Search for the pressure that brings the density of Ti3SiC2 (P6_3/mmc) to 4.575 g/cm³, within 0.007 g/cm³. The values are calculated with r2SCAN in the unnamed code. Only the following settings are available: 0, 1.5, 3 and 6 GPa.

A first calculation at 0 GPa yields 4.511 g/cm³. Because pressure raises the density and the current value is too low, the next setting to try is 1.5 GPa. This yields 4.546 g/cm³. Draw a straight line through the last two results. It meets the target at roughly 2.7 GPa. Next run: 3 GPa, giving 4.579 g/cm³. That meets the tolerance, and the search stops after three runs.